We are looking for a crystal with a density of 6.90 g/cm³, within 0.10 g/cm³, among 12 crystals of space group C2/m that contain sulfur. The density of each candidate is calculated with MACE-MPA-0 in MACE 0.3.16, one by one. Here is the known mean atomic mass for each candidate:

| candidate | mean atomic mass (u) |
|---|---|
| Mg4ZnS5 | 32.3 |
| Ge4TeSeS2 | 70.2 |
| SnPb4S5 | 110.8 |
| Ge2SnS3 | 60.0 |
| Mg3CdS4 | 39.2 |
| Pb4TeSeS2 | 137.4 |
| HfTiSn2S8 | 60.0 |
| Ge4Te2SeS | 82.1 |
| Zn2SeS | 60.4 |
| Li2TaVGa2S8 | 45.8 |
| Sr2Sb2S3O2 | 60.8 |
| ZnCd5S6 | 68.3 |

Earlier results for crystals of space group C2/m that contain sulfur offer a useful guide: those with a higher mean atomic mass mostly have a higher density as well. The search begins with Pb4TeSeS2, giving 7.61 g/cm³. The result is above the target, so we turn to a crystal with a lower mean atomic mass, namely Ge4Te2SeS (82.1 u), which gives 5.65 g/cm³. The linear estimate from the last two results is a mean atomic mass of about 117.4 u. That makes SnPb4S5, with 110.8 u, the nearest remaining match, and it gives 6.86 g/cm³. So SnPb4S5, with 6.86 g/cm³, is a crystal that meets the target. It took three runs.